Which strain along [0001] under uniaxial stress gives AlB5N6 (R3) the wanted volume per atom

Goal: a volume per atom of 6.540 Å³ for AlB5N6 (R3), within 0.007 Å³, by choice of strain along [0001] under uniaxial stress. The runs are done with PET-MAD-S 1.6 in UPET. The choice of settings is limited to -1, 0, +1 and +2 %.

At 0 %, the first calculation yields 6.586 Å³.

It is known that stretching a crystal usually gives it more volume. The value so far is too high, so the next run uses -1 %, with a result of 6.539 Å³.

The result lies within the tolerance, and the target of 6.540 Å³ is met after two runs.